Task: find the share of Ti replaced by Zr at which the lattice parameter a of TiO2 (I4_1/amd) reached 3.92 Å, within 0.01 Å. Calculations were run with PBE in the unnamed plane-wave code. Runs were possible only at 0, 25, 50, 75 and 100 %.

Started at 25 %. Result: 3.85 Å.

Since the value was too low and one run gave no direction, the next run was placed at 50 %. Result: 3.92 Å. The result lay within the tolerance, so the search stopped there.